The task is to find the biaxial strain in the (0001) plane that brings the in-plane stress of TaMnB4 (R3m) to -12.0 GPa. A deviation of up to 1.0 GPa is accepted. We use PBEsol in GPAW. Only the settings -2, -1, +1 and +2 % are available for runs.

First, a run at +1 %. It gives 5.6 GPa.

The value so far is too high. It is known that more stretching needs more tensile stress. The next run therefore used -1 % and gave -6.0 GPa.

Drawing a straight line through the last two results gives about -2.0 %. The run at -2 %, the nearest setting, yields -12.6 GPa.

This matches the target within the tolerance, so the search ends after three runs.

The runs are collected below in the order in which they were done.

```
strain (%)  in-plane stress (GPa)
1                             5.6
-1                           -6.0
-2                          -12.6
```